This record follows a search through 12 crystals that contain sulfur for an effective hole mass of 0.11 mₑ, within 0.01 mₑ. Each candidate is calculated in turn with PBE, using GPAW. The structures used here are not relaxed with the same method. They were relaxed earlier with PBEsol.

Earlier calculations provide the band gap for all candidates. They are collected here.

```json
[
  {"candidate": "MgZnSeS", "structure": "P3m1", "band gap (eV)": 2.02},
  {"candidate": "Ga3In5S8", "structure": "C2", "band gap (eV)": 0.38},
  {"candidate": "MgCdHgS3", "structure": "P3m1", "band gap (eV)": 0.79},
  {"candidate": "InCd2AgS4", "structure": "Pmn2_1", "band gap (eV)": 0.80},
  {"candidate": "MgCd3Se2S2", "structure": "Cmm2", "band gap (eV)": 1.29},
  {"candidate": "Pb4SeS3", "structure": "Imma", "band gap (eV)": 0.31},
  {"candidate": "ZnBeS2", "structure": "P-4m2", "band gap (eV)": 3.20},
  {"candidate": "Mn3Se2S", "structure": "C2/m", "band gap (eV)": 0.59},
  {"candidate": "ZnCd3Se2S2", "structure": "Cmm2", "band gap (eV)": 0.97},
  {"candidate": "ZnHgS2", "structure": "Pmn2_1", "band gap (eV)": 0.62},
  {"candidate": "SiPbS4", "structure": "I-4", "band gap (eV)": 0.86},
  {"candidate": "MgBeCdS3", "structure": "P3m1", "band gap (eV)": 2.14}
]
```

We rely on a trend seen in earlier results for crystals that contain sulfur. Those with a larger band gap mostly have a larger effective hole mass.

1. Starting with MgZnSeS, we obtain 0.36 mₑ.
2. The value is too high, which points to a smaller band gap. The next choice, Mn3Se2S at 0.59 eV, yields 0.24 mₑ.
3. The result lies above the target, so the search moves to a smaller band gap. Pb4SeS3, at 0.31 eV, gives 0.11 mₑ.

So this is the crystal that was looked for, and no further candidates need to be checked.